For Zn8Cd2TeSeS8 (Pm), I searched for the strain along [100] under uniaxial stress that gives a transverse strain of -0.316 % within 0.040 %, using Stillinger-Weber in LAMMPS. The setting can only take the values -1.5, -0.75, +0.75 and +1.5 %.

A first run at +0.75 % yields -0.220 %.

The value so far is too high. Since a crystal that is stretched in one direction usually shrinks across it, the next setting to try is +1.5 %, which gives -0.435 %. Result: no match. The neighbouring settings +0.75 % and +1.5 % straddle -0.316 %, and neither is within the tolerance. +0.75 % is nearest, at -0.220 %, and a linear estimate between them places the target at about +1.08 %.